Choice of the biaxial strain in its plane for a given film height of BiSbTe2Se (single layer)

We search for the biaxial strain in its plane that brings the film height of BiSbTe2Se (single layer) to 7.08 Å ± 0.02 Å. All runs use PET-MAD-S 1.6 in UPET. The choice of setting is limited to 0, +1, +2 and +4 %.

First run: 0 %, giving 7.16 Å. The starting setting was at the edge of the range, and its value is too high. So the search can only move one way. Next is +1 %, with a result of 7.09 Å. The result meets the target of 7.08 Å within the tolerance. The search ends after two runs.